The question here is which strain along [100] under uniaxial stress gives Ta2Nb3C5 (Immm) a density of 10.291 g/cm³, within 0.008 g/cm³. I calculated it with revPBE in SIESTA 5.4.2. Runs are possible at -1.5, -0.75, 0, +0.75 and +1.5 % and at no other settings.

I began with 0 % and got 10.249 g/cm³. The result so far is too low. Since stretching a crystal usually lowers its density, I moved to -1.5 %, which gives 10.331 g/cm³. The linear estimate from the last two points is about -0.77 %. I ran the closest available setting, -0.75 %, and got 10.290 g/cm³. That is within the tolerance, so the search ends here.